To find the pressure that brings the lattice parameter c of Zn4SiGeSn2O12 (R3) to 27.151 Å within 0.020 Å, a series of rigid-ion Morse calculations was run in LAMMPS. Calculations are, however, available only at 0, 2.5, 5 and 10 GPa, so the answer must be drawn from these settings alone.

A first calculation at 5 GPa produces 27.089 Å. 0 GPa is the setting taken next. The reasoning is straightforward: the value is at present too low, and pressure usually shortens the lattice parameters. At 0 GPa the calculation gives 27.290 Å. Drawing a straight line through the two most recent results, one expects the target at roughly 3.5 GPa. At 2.5 GPa, the nearest available setting, the value is 27.187 Å. Between the neighbouring settings 2.5 GPa and 5 GPa the result passes through the target of 27.151 Å, but neither setting brings it within the tolerance. The nearest result is that of 2.5 GPa, namely 27.187 Å. Interpolating linearly, the target would be reached at approximately 3.4 GPa.